The target is a mean nearest-neighbour distance of 2.0452 Å for ZrTiPb2O6 (P4mm), with a tolerance of 0.0004 Å. The setting varied is the strain along [001] under uniaxial stress. Each run uses PBE in Quantum ESPRESSO. Only the settings -3, -2, -1 and 0 % were available for the runs.

The first run, at 0 %, gives 2.0428 Å. Since the first setting lies at one end of the range, a result that is too low leaves only one side open. The search moves to -2 %. This run gives 2.0479 Å. A straight line through the last two runs reaches the target at about -0.9 %. The nearest available setting is -1 %. It gives 2.0453 Å. The result falls within the tolerance. In total, the search took three runs.